The electron affinity of Ge2CO2 (I-4m2) is to be brought to 5.99 eV, within 0.01 eV, by choosing the number of layers. Each run is a PBE+D3(BJ) calculation in VASP. Calculations can only be run at the following settings: 1, 2, 3 and 5 layers.

The first run, at 1 layer, gives 5.84 eV. Since the first run was already at an end of the range and came out too low, all remaining settings lie on one side. 2 layers is next and gives 5.95 eV. Continuing in the same direction, at 5 layers the result is 6.03 eV. With the target between the values at 2 layers and 5 layers, we take 3 layers and find 6.00 eV. This is within the tolerance of the target, so the search ends here.